Searching crystals of four elements for a target band gap

I ask which of 10 crystals of four elements has a band gap of 0.42 eV, within 0.10 eV, and calculate the band gap one candidate at a time with PBE in the unnamed plane-wave code.

The table gives the mean nearest-neighbour distance of every candidate, as obtained in earlier calculations.

```
candidate	structure	mean nearest-neighbour distance (Å)
ZrTiPb2O6	I4mm	2.0329
AlGa7As6N2	R3m	2.2865
Ga2In2AsP3	Pmm2	2.4652
NaLiTa2O6	R32	2.0373
Sr2HfSnO6	Fm-3m	2.2317
La2Fe3Ru3Si4	P2/m	2.5090
Zr2HfTiO8	P-4m2	2.0307
Mg2ZnCdTe4	Cm	2.7548
HfTi2MoSi4	Pmmm	2.5946
TiNbSi2Ge2	F222	2.5951
```

Since earlier results for crystals of four elements mostly pair a larger mean nearest-neighbour distance with a smaller band gap, I use the mean nearest-neighbour distance to pick which candidate to try. The first candidate is NaLiTa2O6, for which I obtain 3.00 eV. Too high. A crystal with a larger mean nearest-neighbour distance comes next, namely La2Fe3Ru3Si4 at 2.5090 Å, which gives 0.00 eV. A straight line through the last two results puts the target at a mean nearest-neighbour distance of about 2.4430 Å. Of the remaining candidates, Ga2In2AsP3 (2.4652 Å) comes closest and gives 0.43 eV. This crystal matches the target of 0.42 eV within the tolerance, so it is the one I was looking for. The search took three runs.